Goal: among 10 crystals that contain copper, one with a Fermi velocity of 8.856 ×10⁵ m/s, within 0.300 ×10⁵ m/s. I run LAK in VASP on the candidates one after the other. Before these runs, the structures were relaxed with r2SCAN.

The mean atomic mass is already known for every candidate and is listed below.

| candidate | structure | mean atomic mass (u) |
|---|---|---|
| Al2CuAg | Pmm2 | 56.34 |
| InCuGe | half-Heusler | 83.67 |
| CuAu | P4/mmm | 130.26 |
| ZnCuSe2 | R3m | 71.72 |
| Cu2SnSb | Cmmm | 91.89 |
| SrCuO2 | P4/mmm | 45.79 |
| TiAlCu2 | P4/mmm | 50.49 |
| Ni2CuSn | F-43m | 74.91 |
| AlCuO2 | P3m1 | 30.63 |
| V3Cu | Cu3Au type | 54.09 |

Among crystals that contain copper, a higher mean atomic mass has mostly gone with a higher Fermi velocity in earlier results, so I let that guide the choice.

The first candidate is AlCuO2, and its Fermi velocity comes out as 1.142 ×10⁵ m/s.

That is too low, so next is a crystal with a higher mean atomic mass: Cu2SnSb, at 91.89 u. It gives 10.676 ×10⁵ m/s.

By a straight line through the last two points, the target lies at a mean atomic mass of about 80.20 u. Of the candidates left, InCuGe is closest with 83.67 u. It gives 8.784 ×10⁵ m/s.

Close enough to 8.856 ×10⁵ m/s. This is the one.